Aim: find the pressure at which H4C5 (P2_1/c) has a density of 1.340 g/cm³, within 0.006 g/cm³. Calculations with r2SCAN+D3(BJ) in the unnamed code. The calculations can be done at 0, 0.5, 1 and 1.5 GPa and at no other settings.

Run 1, at 1.5 GPa, gives 1.419 g/cm³. With the value too high, 0.5 GPa is taken next, since pressure raises the density. Obtained: 1.342 g/cm³. That meets the target 1.340 g/cm³ within tolerance. Search stopped after two runs.